Tuning the volume per atom of Ti2Ag (I4/mmm) by strain along [110] under uniaxial stress

For Ti2Ag (I4/mmm), which strain along [110] under uniaxial stress gives a volume per atom of 16.162 Å³, within 0.007 Å³? Each run is an LDA calculation in CP2K 2026.2. The set of possible settings is fixed. It consists of -1.5, 0, +1.5 and +3 %.

A first calculation at 0 % yields 16.117 Å³. Because stretching a crystal usually gives it more volume and the current value is too low, the next setting to try is +3 %. This yields 16.216 Å³.

By a linear estimate the target lies near +1.4 %. The nearest setting available is +1.5 %. Result: 16.165 Å³. That meets the tolerance, and the search stops after three runs.